Using LDA in GPAW 26.7.0, candidates from 13 crystals that contain scandium are calculated one after the other until one has a formation energy within 0.10 eV/atom of -3.04 eV/atom. The table below collects the volume per atom of each candidate, known from previous calculations.

```
candidate           volume per atom (Å³)
ScAl3 (Cu3Au type)                16.419
ScVSi2 (Pmn2_1)                   14.679
ScAlGaN3 (P3m1)                    9.436
ScAg4 (I4/m)                      16.523
CaScGaC2 (P-4m2)                  15.843
ScBi (rock salt)                  25.302
Sc3Ga3In2 (P-6m2)                 19.733
LaSc2BiO6 (P-3m1)                 14.213
ScP (rock salt)                   17.585
ScGaO3 (P6_3/mmc)                 10.863
Sc3Ag2Ir (P-3m1)                  17.515
Sc2TaNbO8 (P-1)                   11.137
ScAlN2 (P4/nmm)                    9.621
```

Among crystals that contain scandium, a larger volume per atom has mostly gone with a higher formation energy in earlier results, so the choice is made with that in mind. A first calculation on Sc3Ga3In2 returns -0.38 eV/atom. With the value too high, ScGaO3 comes next for its smaller volume per atom of 10.863 Å³, and it gives -3.03 eV/atom. Found it. This crystal meets the tolerance after two runs.